### Films that contain aluminium selected by ionisation energy

Which of 9 films that contain aluminium has an ionisation energy of 5.94 eV, to within 0.06 eV? The ionisation energy is obtained candidate by candidate from HSE06 calculations in VASP. Before these calculations, the structures had been relaxed using PBEsol.

The table below lists the band gap of each candidate, taken from earlier calculations.

| candidate | crystal structure | film | band gap (eV) |
|---|---|---|---|
| Al3AsP2(100) | Imm2 | 7.8 Å | 2.030 |
| AlH3(11-20) | R-3c | 8.8 Å | 3.267 |
| AlInAsP(11-20) | P3m1 | 4.1 Å | 2.750 |
| Al3GaSb4(11-20) | R3m | 8.7 Å | 1.254 |
| AlGaInAs3(11-20) | P3m1 | 8.2 Å | 1.726 |
| AlAgS2(110) | I-42d | 4.0 Å | 3.789 |
| AlGa2In2P5(010) | Imm2 | 6.0 Å | 0.830 |
| Al3GaIn2N6(10-10) | – | 9 Å, In at the surface | 2.193 |
| Al3As2P(100) | I-4m2 | 4.0 Å | 2.671 |

In earlier work on films that contain aluminium, crystals with a larger band gap were mostly found to have a higher ionisation energy. The search uses this tendency to select candidates.

AlH3(11-20) is taken first and gives 7.23 eV.

As the result exceeds the target, the next candidate has a smaller band gap. This is AlGaInAs3(11-20), at 1.726 eV, which gives 5.51 eV.

The last two results, taken on a straight line, point to a band gap of about 2.111 eV. The closest remaining crystal, Al3AsP2(100) with 2.030 eV, gives 6.15 eV.

The search ended without a match. The results so far and the rule that guided the search place the wanted crystal at a band gap between 1.726 eV and 2.030 eV, but none of the untried candidates lies in that range. The closest result was that of Al3AsP2(100), at 6.15 eV.